## Which of the crystals that contain iron meets a target maximum zone-centre phonon frequency without LO shift

Here the question is which of 12 crystals that contain iron reaches a maximum zone-centre phonon frequency without LO shift of 428.32 cm⁻¹, within 9.00 cm⁻¹. We answer it by calculating one candidate after another with PET-OMat-S in UPET.

Previous calculations fix the mean nearest-neighbour distance of every candidate. The table below gathers these results.

```
candidate   structure  mean nearest-neighbour distance (Å)
In2FeCu4W        R-3m                                2.650
FeAuSi2        Pmn2_1                                2.367
FeNiPdRh         Pmmm                                2.616
Fe2CoNi3           C2                                2.481
Fe4CoPd5       P4/mmm                                2.676
FeCoAgPb        F-43m                                2.793
FeMoSi2          P2_1                                2.343
FeNi3Pd3Pt      P-4m2                                2.590
Cr3FeAs4         P2/m                                2.490
MnFe2CoPd2       P2/m                                2.522
FeW3            Fm-3m                                2.679
Fe3Co2Pt         Cmmm                                2.494
```

The choice follows a trend from earlier results for crystals that contain iron: those with a larger mean nearest-neighbour distance mostly have a lower maximum zone-centre phonon frequency without LO shift.

First in line is FeCoAgPb, with a calculated maximum zone-centre phonon frequency without LO shift of 147.46 cm⁻¹. Too low, so we pick a crystal with a smaller mean nearest-neighbour distance. The choice is FeAuSi2, at 2.367 Å, which gives 430.59 cm⁻¹. This crystal is the one the search looks for, so the search ends.